This section records a search for the pressure at which the minimum direct gap of Ta2VSbO10 (Pm) equals 1.278 eV to within 0.005 eV. All runs used LDA in GPAW 26.7.0. I can only run the calculation at the following settings: 0, 5, 10 and 20 GPa.

My first run was at 20 GPa, and the result is 1.356 eV. My first run used a setting at one end of the range, and its value came out too high. That leaves only the settings on one side, so I ran 10 GPa next. It gives 1.305 eV. Drawing a straight line through the last two points puts the target at about 4.7 GPa. At 5 GPa, the closest available setting, the result is 1.280 eV. This is within the tolerance, so I ended the search here.